The search looks among 13 crystals of space group P-42m for one with an elastic constant C13 of 71.95 GPa, within 4.00 GPa. Candidates are calculated one by one with SevenNet-l3i5 in SevenNet. Earlier calculations give the volume per atom for every candidate, as listed below.

```
candidate	volume per atom (Å³)
HfNb3O8	11.1
ScAl2GaN4	11.9
Si6SnPb	25.1
Si6SnC	19.0
ScAlGa2N4	12.2
YAlGa2N4	13.2
Zr2HfGeSe8	24.0
YAl2GaN4	12.9
TaCuAg2Te4	32.5
ZrHf2TiS8	20.3
Zr2HfGeS8	20.5
Ga2InSbN4	14.2
Al2GaAsN4	12.0
```

Earlier data on crystals of space group P-42m show that the elastic constant C13 is mostly lower where the volume per atom is larger. This holds for crystals of space group P-42m and directs the search.

For YAlGa2N4, the first candidate, the elastic constant C13 comes out as 130.01 GPa.

Since the value is above the target, Zr2HfGeSe8 is chosen for its larger volume per atom of 24.0 Å³. Its result is 66.07 GPa.

With the value too low, the next candidate is Zr2HfGeS8, with a smaller volume per atom (20.5 Å³). It yields 70.66 GPa.

The search ends with this crystal, which meets the target of 71.95 GPa after three runs.